One at a time, candidates from 8 films with (110) faces are calculated with PBE in GPAW 26.7.0 until one shows an electron affinity of 3.171 eV, within 0.100 eV. For each candidate the band gap is already known from earlier work of this kind and appears in the table that follows.

| candidate | crystal structure | film | band gap (eV) |
|---|---|---|---|
| Al3SbAs2(110) | – | 12 Å, Sb at the surface | 0.41 |
| RbKAu2(110) | Heusler | 5.8 Å | 1.05 |
| LiH(110) | rock salt | 8.5 Å | 3.21 |
| BP(110) | zinc blende | 9.5 Å | 0.50 |
| Cd7Se2S5(110) | – | 15 Å, Se at the surface | 1.23 |
| Na2BrF(110) | P4/mmm | 14.0 Å | 4.38 |
| GaAs(110) | zinc blende | 10.2 Å | 0.86 |
| Hg3TeS2(110) | – | 7 Å, S at the surface | 0.38 |

For films with (110) faces, previous results indicate that the electron affinity is mostly smaller where the band gap is larger. The search uses this to select candidates. The calculation for the first candidate, Hg3TeS2(110), yields 5.206 eV. The value exceeds the target, so the search moves to a larger band gap, taking LiH(110) (3.21 eV). Its result is 1.041 eV. The value falls short of the target, so the search moves to a smaller band gap, taking Cd7Se2S5(110) (1.23 eV). Its result is 4.507 eV. After three runs, the search closes without a crystal of the required kind. The rule applied throughout, together with the values obtained, points to a band gap between 1.23 eV and 3.21 eV, yet no remaining candidate lies in that range. Of the computed crystals, Cd7Se2S5(110) comes nearest, with 4.507 eV.